Band gap across crystals that contain tin: progress toward a match

Which of 8 crystals that contain tin has a band gap of 1.7 eV, within 0.1 eV? To answer this, we calculated the band gap of the candidates one at a time, with PBE in CP2K. Before these calculations, the crystal structures had been relaxed with PBEsol.

The following table lists the candidates together with their mean atomic mass, known in advance.

```
candidate     structure  mean atomic mass (u)
SnO2               Pccn                    50
SiGe2SnO8          Cmm2                    35
CoSnO3              R-3                    45
TiNiSn     half-Heusler                    75
TiSn3O8            P3m1                    44
TlAgSn2P4           I-4                    84
Mg4GeSnO8          P3m1                    30
Mg2GeSnO4            Cm                    38
```

Since earlier work on crystals that contain tin found that a higher mean atomic mass usually accompanies a smaller band gap, the candidates were chosen with this in mind.

The search opened with CoSnO3, which gave 0.0 eV. With the value below the target, we moved to Mg4GeSnO8, whose mean atomic mass of 30 u is lower, and found 2.7 eV. The last two results, joined by a straight line, suggest a mean atomic mass of about 36 u. The nearest remaining candidate is SiGe2SnO8 (35 u), for which we found 1.6 eV. That matches the target of 1.7 eV, and the search was complete.